### Searching among crystals that contain lead for a crystal with a set minimum direct gap

Using revPBE in PySCF 2.15.1, I calculate the minimum direct gap of 10 crystals that contain lead one at a time until one reaches 0.51 eV within 0.09 eV. I took the structures from an earlier relaxation with PBE. The table below lists the mean atomic mass of each candidate, which is already known.

```
candidate	mean atomic mass (u)
PbZrO3 (cubic perovskite)	69.3
TiSnPb2O6 (P4/mmm)	67.7
BaZr2PbO6 (P4/mmm)	62.3
CsPbBr3 (cubic perovskite)	116.0
Zn2Pb2Se3S (Pm)	101.8
Hg2Pb2Se3S (Pm)	135.6
Cd2Pb2Se3S (Pm)	113.5
HfPbO3 (cubic perovskite)	86.7
ZrTiPb2O6 (P4/mmm)	64.9
PbTiO3 (P4mm)	60.6
```

For crystals that contain lead, earlier results link a higher mean atomic mass to a lower value of minimum direct gap in most cases. I pick candidates with this in mind.

For CsPbBr3, the first candidate, the minimum direct gap comes out as 1.93 eV.

Too high, so I move to a higher mean atomic mass and pick Hg2Pb2Se3S (135.6 u). The result is 0.55 eV.

The result lies within the tolerance, so this crystal is the one sought.